# Finding the strain along [1-100] under uniaxial stress that gives LiTaS2 (P6_3/mmc) a target volume per atom

The task is to find the strain along [1-100] under uniaxial stress that gives LiTaS2 (P6_3/mmc) a volume per atom of 15.245 Å³, to within 0.006 Å³. The runs use PET-OMAD-S in UPET. Calculations are available only at the following settings: -1.5, -1, -0.5 and 0 %.

We start at 0 % and obtain 15.281 Å³. The value so far is too high. Since stretching a crystal usually gives it more volume, the next run moves to -0.5 %, which gives 15.241 Å³. With this value inside the tolerance, no further runs are needed. The runs, interpolated, give about -0.450 % as the setting for exactly 15.245 Å³.